A Debye temperature of 424 K, within 10 K, is the target of this search among 15 crystals of three elements. For each candidate, the Debye temperature is obtained from a separate MACE-MPA-0 calculation in MACE.

For each candidate, the volume per atom obtained in earlier calculations is shown below.

```
candidate	structure	volume per atom (Å³)
Lu2Si3O9	P6_3/mcm	13.047
Ni2Pt4Si3	Amm2	13.950
GdAlHg	P6_3/mmc	23.080
ZnNi2Pt3	C2/m	13.749
Al4Co3Ni4	P3m1	12.149
CoNiRu	Pmm2	12.146
Fe2Co2Pt	R3m	12.733
CoNiPt2	Pmmm	13.514
MnNi2Mo	Pmmm	12.457
CsGaCl3	cubic perovskite	28.615
Ta4Nb2C3	Cm	13.990
Ca3Ru2O7	I4/mmm	12.601
YInS2	R3m	26.246
TiNbSe4	Pmn2_1	22.065
In2Ni3Au2	Cm	17.059
```

Among crystals of three elements, earlier results show that the Debye temperature is mostly lower where the volume per atom is larger. The candidates are chosen with this in mind.

As the first candidate, ZnNi2Pt3 is calculated, and its Debye temperature comes out as 304 K.

A smaller volume per atom is sought in the next candidate because the last result lies below the target. This leads to CoNiRu, with 12.146 Å³, which gives 494 K.

From the last two results, a linear estimate points to a volume per atom of roughly 12.737 Å³. Among those left, Fe2Co2Pt is closest with 12.733 Å³. It returns 355 K.

The last result falls short of the target. A candidate with a smaller volume per atom is therefore calculated: Al4Co3Ni4 (12.149 Å³), which yields 422 K.

This crystal is therefore accepted as the one looked for, and the search is concluded.